The task is to find which of 9 crystals that contain zinc has a minimum direct gap of 2.121 eV, within 0.070 eV. We calculate the minimum direct gap one candidate at a time with r2SCAN+D3(BJ)-ATM in the unnamed plane-wave code.

For each candidate, the mean nearest-neighbour distance is known from earlier calculations and appears in the following table.

```
candidate               mean nearest-neighbour distance (Å)
MgZn3Se4 (P3m1)                                        2.46
SrCaZn4P4 (C2/m)                                       2.53
ZnAlInO4 (R3m)                                         1.94
ZnH10C10N2Cl4 (P2_1/c)                                 1.31
ZnAlPS (R3m)                                           2.31
HgZnTe2 (P-4m2)                                        2.69
Mg3Zn2O5 (I4/mmm)                                      2.10
Zn3CdS4 (P-43m)                                        2.36
MgZn2Cd3O6 (P31m)                                      2.01
```

Earlier results show a trend within crystals that contain zinc. A larger mean nearest-neighbour distance mostly comes with a smaller minimum direct gap, which points to the next candidate. First, ZnAlPS yields 2.642 eV. To bring the value down, we pick a crystal with a larger mean nearest-neighbour distance, SrCaZn4P4 at 2.53 Å. It gives 1.377 eV. A linear estimate places the target at about 2.40 Å in mean nearest-neighbour distance, so we run Zn3CdS4, whose mean nearest-neighbour distance of 2.36 Å is nearest. The result is 2.341 eV. The linear estimate from the last two results points to a mean nearest-neighbour distance near 2.40 Å. We take MgZn3Se4 (2.46 Å), the nearest of those left, and get 2.112 eV. That result matches the target within the tolerance, and this crystal is the one the search looks for.